Goal: a band gap of 2.10 eV for CeO2 (fluorite), within 0.01 eV, by choosing the pressure. Method: LDA, run in GPAW. Runs are available only at 0, 2.5, 5 and 10 GPa.

First run: at 5 GPa, the result is 2.04 eV. This value is too low. One run does not show which way to go. So a second run is made at 10 GPa, and it gives 2.10 eV. The target was 2.10 eV. This result lies within the tolerance, so we stop after two runs.